Which of 13 point defects in crystals that contain phosphorus has a substitution energy of 1.854 eV, within 0.100 eV? To find out, the substitution energy is calculated with r2SCAN in GPAW, one candidate at a time.

The table below gathers the distance to the site's neighbours of each candidate, taken from earlier calculations.

```json
[
  {"candidate": "Al5As2P3", "crystal structure": "R3m", "defect": "Sb-doped, cell of 30 atoms", "mean distance to neighbours (Å)": 2.59},
  {"candidate": "B2PN", "crystal structure": "P-4m2", "defect": "Se-doped, cell of 32 atoms", "mean distance to neighbours (Å)": 2.00},
  {"candidate": "Al3AsPN", "crystal structure": "P3m1", "defect": "Te-doped, cell of 24 atoms", "mean distance to neighbours (Å)": 2.61},
  {"candidate": "Sr3P4", "crystal structure": "Fdd2", "defect": "S-doped, cell of 28 atoms", "mean distance to neighbours (Å)": 2.55},
  {"candidate": "Al3As2P", "crystal structure": "I-4m2", "defect": "Zn-doped, cell of 30 atoms", "mean distance to neighbours (Å)": 2.42},
  {"candidate": "B3AsP2", "crystal structure": "Pmm2", "defect": "Ge-doped, cell of 24 atoms", "mean distance to neighbours (Å)": 2.27},
  {"candidate": "Zn2PBr", "crystal structure": "P3m1", "defect": "As-doped, cell of 36 atoms", "mean distance to neighbours (Å)": 2.37},
  {"candidate": "TaNbP4", "crystal structure": "Cm", "defect": "Hf-doped, cell of 36 atoms", "mean distance to neighbours (Å)": 2.81},
  {"candidate": "B6P", "crystal structure": "R-3m", "defect": "Si-doped, cell of 28 atoms", "mean distance to neighbours (Å)": 1.97},
  {"candidate": "InP", "crystal structure": "zinc blende", "defect": "Ir-doped, cell of 32 atoms", "mean distance to neighbours (Å)": 2.28},
  {"candidate": "BeCdGe2P4", "crystal structure": "I-4", "defect": "Hg-doped, cell of 40 atoms", "mean distance to neighbours (Å)": 2.50},
  {"candidate": "Al6As5P", "crystal structure": "Pm", "defect": "Zn-doped, cell of 24 atoms", "mean distance to neighbours (Å)": 2.43},
  {"candidate": "Nb4As3P", "crystal structure": "C2", "defect": "W-doped, cell of 32 atoms", "mean distance to neighbours (Å)": 2.58}
]
```

Among point defects in crystals that contain phosphorus, the distance to the site's neighbours and the substitution energy tend to move in opposite directions in earlier results, so a larger distance to the site's neighbours points to a lower substitution energy. This helps decide where to look.

The calculation begins with S-doped Sr3P4 and returns -0.190 eV. The result falls short, which calls for a crystal with a smaller distance to the site's neighbours. The choice falls on Ge-doped B3AsP2, at 2.27 Å, and the calculation gives 2.864 eV. On a linear estimate from the last two results, the target lies at a distance to the site's neighbours near 2.36 Å. As-doped Zn2PBr, with 2.37 Å, is the closest of the remaining crystals and gives 0.180 eV. Joining the last two results with a straight line points to a distance to the site's neighbours of about 2.31 Å. Among those still untried, Ir-doped InP (2.28 Å) is nearest, and its result is 1.881 eV. This is within the tolerance of the target value, so this crystal is the answer.